At which share of Sc replaced by Ga does the lattice parameter a of ScInN2 (R-3m) come to 3.18 Å, within 0.01 Å? This is determined here by calculations with PET-OMAD-S+D3(BJ), carried out in UPET. Only the settings 0, 33.3, 66.7 and 100 % were available for the runs.

We start at 100 %, where the calculation yields 3.12 Å. The opening run sat at one end of the available settings, and the value it produced was too low. The remaining candidates all lie on one side, so 33.3 % comes next. Its result is 3.18 Å. Since this falls within the tolerance, the search is finished.